Goal: find the biaxial strain in the (001) plane that brings the band gap of CO2 (P4_12_12) to 9.749 eV, give or take 0.004 eV. Method: G0W0@PBE, code: VASP. Keep in mind that the geometries were taken from a PBEsol relaxation done beforehand. Runs are possible only at -3.6, -2.4, -1.2 and 0 %.

The first run, at 0 %, gives 9.659 eV. The first run sat at one end of the available range and came out too low, so only settings on one side remain. The next run uses -1.2 % and gives 9.698 eV. A linear estimate from the last two runs points to about -2.8 %. We run at the closest available setting, -2.4 %, and get 9.721 eV. The linear estimate from the two latest results is about -3.9 %. At -3.6 %, the nearest available setting, the result is 9.747 eV. 9.747 eV at -3.6 % meets the target of 9.749 eV, so we stop here after four runs.

To keep the record complete, every run described above appears in the table below, earliest first.

\begin{tabular}{lr}
\hline
strain (\%) & band gap (eV) \\
\hline
0 & 9.659 \\
-1.2 & 9.698 \\
-2.4 & 9.721 \\
-3.6 & 9.747 \\
\hline
\end{tabular}